### Finding the pressure that gives NaBiS2 (P4/mmm) the wanted lattice parameter c

To find out at which pressure the lattice parameter c of NaBiS2 (P4/mmm) equals 5.4417 Å within 0.0040 Å, a series of r2SCAN runs was made in VASP 6.6.1. Keep in mind that results exist only at 0, 1, 2, 3 and 4 GPa.

We start at 0 GPa, which gives 5.5230 Å. So far the result is too high. We know that pressure usually shortens the lattice parameters, so the search moves to 1 GPa. That run gives 5.5008 Å. Going by a straight line through the last two runs, the target should be at about 3.7 GPa. Running at the nearest setting, 4 GPa, gives 5.4429 Å. That result is within the tolerance, which ends the search.